The ionisation energy across films with (100) faces and the choice of a candidate

Which of 13 films with (100) faces has an ionisation energy of 5.001 eV, to within 0.100 eV? To answer this, the ionisation energy is calculated candidate by candidate with WC, using SIESTA 5.4.2. Values of the mean nearest-neighbour distance from earlier calculations are available for all candidates and are listed below.

```
candidate,crystal structure,film,mean nearest-neighbour distance (Å)
La4Y2O9(100),C2/m,13.5 Å,2.2807
Cs4PF(100),Pmn2_1,5.7 Å,2.8420
GeSnO4(100),Cmmm,9.7 Å,1.9334
GaIn2P3(100),I-4m2,6.1 Å,2.4702
Mg3ZnSn2O6(100),–,"13 Å, Sn at the surface",2.0980
AlIn2N3(100),–,"10 Å, In at the surface",1.9791
Y2Si3N4O3(100),P-42_1m,3.8 Å,1.7872
Zn3Hg3Cl2F10(100),–,"10 Å, Cl at the surface",2.1047
Mg5ZnO6(100),–,"13 Å, Mg at the surface",2.1065
LiAg2Br3(100),Cmmm,8.4 Å,2.7722
LiCuO2(100),C2/m,7.5 Å,1.8996
LaVO4(100),I4_1/amd,11.3 Å,1.8342
KAuS(100),Cmcm,15.7 Å,2.6100
```

In earlier results for films with (100) faces, those with a larger mean nearest-neighbour distance have mostly shown a lower ionisation energy, and the selection of candidates relies on this.

1. As the first candidate we take Zn3Hg3Cl2F10(100). Its ionisation energy comes out at 6.527 eV.
2. Since the result lies above the target, we turn to a crystal with a larger mean nearest-neighbour distance, namely GaIn2P3(100) at 2.4702 Å. It gives 5.053 eV.

The crystal therefore matches the target within the tolerance and is the one the search was looking for.